### Search for the thickness of a film with (110) faces that yields a target mean nearest-neighbour distance in ZnPt (P4/mmm)

The thickness of a film with (110) faces required for the mean nearest-neighbour distance of ZnPt (P4/mmm) to reach 2.656 Å, within a tolerance of 0.001 Å, is located by a series of PBE runs in VASP 6.6.1. The accessible settings were limited to 6.1, 8.1, 10.2 and 12.2 Å, and no intermediate values were considered.

At 10.2 Å, a value of 2.666 Å is obtained.

Since the value is too high and its dependence on the setting is not yet known, a run at 12.2 Å is added, giving 2.669 Å.

Since the previous step increased the deviation, a run on the opposite side, at 8.1 Å, is performed and gives 2.660 Å.

The previous step brought the value closer to the target without reaching it. Continuing to 6.1 Å gives 2.656 Å.

The result falls within the tolerance, and the search was terminated at this point.